To find a formation energy of −0.397 eV/atom, within 0.020 eV/atom, among 11 crystals that contain rhenium, we evaluate the candidates one at a time with PBE+D3(BJ) in VASP.

The table below collects the volume per atom of every candidate, taken from earlier calculations.

```
candidate	structure	volume per atom (Å³)
Re2SeS3	P-3m1	17.33
Re2TeSeS2	P3m1	19.31
HfReSe2S2	P-6m2	20.57
ReWSe4	Pm	20.27
Re2Sn2SeS7	Pm	19.76
Re2TeSe2S	P-3m1	19.81
ReTeSe	Pm	22.27
ReSnSe4	P-3m1	22.23
NbReSeS3	P3m1	18.48
ReW2MoS8	Pmm2	17.25
ReMoSe4	C2/m	19.47
```

The search draws on a trend among crystals that contain rhenium: in earlier results, those with a larger volume per atom mostly show a higher formation energy.

The first candidate is ReSnSe4, and its formation energy is −0.057 eV/atom. That is too high, so the next candidate has a smaller volume per atom: ReWSe4, at 20.27 Å³. It gives −0.383 eV/atom. This crystal is the one the search looks for, so the search ends.